The target was a density of 7.88 g/cm³, within 0.01 g/cm³, for VWSe4 (P-6m2), to be reached by choosing the strain along [1-100] under uniaxial stress. The calculations were done with PBE+D3(BJ) in GPAW. Runs were possible only at -2.25, -1.5, -0.75 and 0 %.

The first run, at 0 %, gave 7.81 g/cm³. The last value was too low. The next setting, −1.5 %, was taken from the side indicated by the fact that stretching a crystal usually lowers its density, and the run gave 7.88 g/cm³. That value was close enough to 7.88 g/cm³, and the search stopped there, having taken two runs.